**Finding a crystal with a set formation energy among crystals that contain germanium**

The aim is to find, among 11 crystals that contain germanium, a crystal with a formation energy of −2.292 eV/atom, to within 0.100 eV/atom. Each candidate is calculated in turn with PBEsol in ABINIT 10.8.3. Known volumes per atom from earlier calculations, one per candidate:

```
candidate,structure,volume per atom (Å³)
HfSi2GeO8,Immm,9.380
Sc3Ge2Cl,P-3m1,20.322
HfTiGe2O8,C2/m,10.389
Cr2GeC,P6_3/mmc,10.832
Si5GeN8,F-43m,8.533
Ta3SiGe4,P-43m,23.745
Hf2SiGeO8,I-4,9.895
TiGe2SnO6,P4/mmm,12.138
ZrGeO4,R-3m,10.010
HfSiGeSnO8,Imm2,10.487
W3GeO8,Immm,10.628
```

For crystals that contain germanium, earlier results show volume per atom and formation energy mostly rising together: a larger volume per atom usually means a higher formation energy. I pick candidates accordingly. Starting with Ta3SiGe4, I obtain 0.919 eV/atom. Above the target, so the next candidate should have a smaller volume per atom. HfTiGe2O8, at 10.389 Å³, gives −2.513 eV/atom. A linear estimate places the target at about 11.249 Å³ in volume per atom. Among the remaining crystals, Cr2GeC (10.832 Å³) is nearest. Its result is −0.159 eV/atom. The result is above the target. Next is HfSiGeSnO8, whose volume per atom is smaller at 10.487 Å³. It gives −2.346 eV/atom. It matches the target of −2.292 eV/atom, and I stop after four runs.